# Which biaxial strain in the (001) plane brings the volume per atom of Ti5VO10 (Amm2) to a set value?

At which biaxial strain in the (001) plane does the volume per atom of Ti5VO10 (Amm2) reach 11.40 Å³, within 0.01 Å³? You answer this with PBEsol calculations in the unnamed plane-wave code. You can run the calculation only at 0, +1, +2 and +3 %.

The first run, at 0 %, gives 11.28 Å³. The current value is too low. From physics we know that stretching a crystal usually gives it more volume, so +2 % is the sensible next choice. It yields 11.39 Å³. With this result the search is complete.